### Adjustment of biaxial strain in the (001) plane to obtain a given minimum direct gap in CsF (rock salt)

For CsF (rock salt), the biaxial strain in the (001) plane is sought at which the minimum direct gap equals 6.07 eV, with a tolerance of 0.01 eV. The values are obtained from calculations with r2SCAN in VASP 6.6.1. The set of permitted settings comprises 0, +1, +2 and +3 % and nothing beyond these.

The search begins at 0 %, where the result is 6.20 eV.

Because the initial run employed an extreme setting and its result exceeded the target, the search can continue in one direction only. The setting +1 % is taken next and yields 6.15 eV.

Drawing a straight line through the two most recent runs gives an estimate of about +2.6 %. Of the available settings, +3 % lies nearest, and the run there gives 6.06 eV.

The target is thereby reached within the tolerance, and the search closes after three runs.